TiO2 (P4_2/mnm): choosing the biaxial strain in the (100) plane to reach a given density

At what biaxial strain in the (100) plane does the density of TiO2 (P4_2/mnm) come to 4.418 g/cm³, within 0.009 g/cm³? Calculations with Buckingham in LAMMPS 22 Jul 2025 provide the answer. Only a fixed set of settings could be run, namely -2.4, -1.2, 0, +1.2 and +2.4 %.

I began at +1.2 %, which gave 4.325 g/cm³. It is known that stretching a crystal usually lowers its density. Because the current value was too low, this pointed to -1.2 % as the next setting, and the run there gave 4.412 g/cm³. The result meets the target of 4.418 g/cm³ within the tolerance, which ended the search after two runs.